### Setting the biaxial strain in its plane to reach a chosen band gap in Mo2SeS3 (single layer)

At which biaxial strain in its plane does the band gap of Mo2SeS3 (single layer) come to 1.451 eV? We accept results within 0.020 eV. The calculations use PBEsol in GPAW 26.7.0. The structures used here come from an earlier relaxation with PBE. Only the following settings are possible for the runs: -0.8, 0, +0.8 and +1.6 %.

The first run is at 0 %. It gives 1.593 eV. That is too high. To find out which way to go, we make a second run at -0.8 %. The result is 1.671 eV. A straight line through the last two runs reaches the target at about +1.46 %. The nearest setting we can use is +1.6 %. It gives 1.271 eV. Fitting a straight line to the last two runs, we expect the target at about +0.52 %. We run at +0.8 %, as close as we can get. The result is 1.443 eV. That is close enough to the target of 1.451 eV. The search stops here.